We want the share of S replaced by Se at which WS2 (single layer) has a lattice parameter a of 3.2082 Å, within 0.0040 Å. The calculations for this are done with PBE in GPAW 26.7.0. The available settings are 0, 12.5, 62.5, 87.5 and 100 %, and runs can only be done at these values.

At 87.5 %, the first calculation gives 3.2937 Å.
Since the value is too high and we do not yet know which way to go, we add a run at 12.5 %, which gives 3.2104 Å.
With 3.2104 Å at 12.5 %, we have reached the target of 3.2082 Å, after two runs.